My aim is a crystal among 11 crystals of space group P-1 that contain oxygen with a band gap of 2.556 eV, give or take 0.100 eV. I run r2SCAN calculations in VASP for one candidate after another. I did not relax the structures in this step. They come from an earlier relaxation with PBE. The following table lists the known mean atomic mass for each candidate.

| candidate | mean atomic mass (u) |
|---|---|
| Li2CuW2O8 | 44.08 |
| Mg2Al2O5 | 20.29 |
| ZrSiGe2O8 | 32.71 |
| HfSiSn2O8 | 47.67 |
| VBi2SbO8 | 59.89 |
| TaNb2VO8 | 45.47 |
| Mg2B2O5 | 16.69 |
| HfSiGeSnO8 | 43.83 |
| MgZnH4Se2O10 | 22.87 |
| Na2CuW2O8 | 46.55 |
| HfSiGe2O8 | 39.99 |

Earlier results for crystals of space group P-1 that contain oxygen show that those with a higher mean atomic mass mostly have a smaller band gap, and I used this to guide my choice.

Starting with ZrSiGe2O8, I get 2.690 eV for the band gap. The value is above the target. I therefore chose HfSiGe2O8, with its higher mean atomic mass of 39.99 u, and got 2.754 eV. For HfSiGe2O8 the value moved the wrong way, contrary to what the rule of thumb suggests. So the mean atomic mass does not decide everything, and I carry on. Since the result is too high, I moved to HfSiGeSnO8, whose mean atomic mass is higher at 43.83 u. The result is 2.551 eV. This is the crystal I was looking for, so the search ends after three runs.